This search aimed to find the pressure that brings the mean nearest-neighbour distance of LiPtRhBi (F-43m) to 2.712 Å, within 0.003 Å. All runs used PBEsol in Quantum ESPRESSO. Calculations could be set up at 0, 3, 6 and 9 GPa and at no other settings.

We started at 0 GPa, which gave 2.767 Å.

Because pressure usually brings the atoms closer together and the last result was too high, the next setting followed directly: 6 GPa. Its run gave 2.729 Å.

A linear estimate from the last two runs gave about 8.7 GPa. At 9 GPa, the nearest available setting, the result was 2.712 Å.

That result met the target of 2.712 Å, and no further runs were made.

The table below lists every run in the order it was carried out.

| pressure (GPa) | mean nearest-neighbour distance (Å) |
|---|---|
| 0 | 2.767 |
| 6 | 2.729 |
| 9 | 2.712 |